### Screening crystals that contain selenium for a given effective electron mass

This section describes a search among 10 crystals that contain selenium for an effective electron mass of 0.134 mₑ, within a tolerance of 0.010 mₑ. Each candidate was calculated in turn with vdW-DF-cx as implemented in SIESTA. Earlier calculations give the band gap of every candidate. These values are collected in the table below.

| candidate | structure | band gap (eV) |
|---|---|---|
| Zn4TeSe3 | P-43m | 1.104 |
| Mg5Zn3Se7S | R3m | 1.704 |
| Ga6In2Te3Se5 | P3m1 | 0.301 |
| In4TeSeS2 | Cm | 0.464 |
| Zn3TeSeS | Cm | 1.108 |
| SrGa2Se4 | Cccm | 1.792 |
| Mg2Cd3Te4Se | R3m | 0.710 |
| Mg3Zn2CdSe6 | P3m1 | 1.466 |
| MgZn4Se2S3 | R3m | 1.751 |
| H2SeO3 | P1 | 3.767 |

In earlier results for crystals that contain selenium, the band gap and the effective electron mass mostly rise together, so that a larger band gap goes with a larger effective electron mass. We use this to pick candidates.

Starting with Mg5Zn3Se7S, we obtain an effective electron mass of 0.162 mₑ. Too high a value calls for a smaller band gap. The next candidate is Mg3Zn2CdSe6, at 1.466 eV, and it gives 0.140 mₑ. With this result, the crystal is identified after two runs.